Among 8 crystals that contain gallium, we search for one with a minimum direct gap of 0.40 eV within 0.05 eV, calculating each candidate separately with PBEsol in Elk 10.4.9. Structural relaxation was not part of these runs: it had been done before with r2SCAN. We start from the mean atomic mass, which is known for all candidates:

| candidate | structure | mean atomic mass (u) |
|---|---|---|
| GaAs | zinc blende | 72.32 |
| GaP | wurtzite | 50.35 |
| LiGa3As2Se2 | P-4m2 | 65.49 |
| GaN | rock salt | 41.87 |
| GaP | zinc blende | 50.35 |
| GaN | zinc blende | 41.87 |
| GaInAsP | Pmn2_1 | 72.61 |
| ScGaN2 | R-3m | 35.67 |

To guide the choice, we use a trend from earlier results for crystals that contain gallium: those with a higher mean atomic mass mostly have a smaller minimum direct gap.

Starting with GaN (rock salt), the calculation gives a minimum direct gap of 2.77 eV. To bring the value down, GaInAsP is calculated (mean atomic mass 72.61 u, higher): 0.40 eV. This is the crystal we were looking for, so the search ends.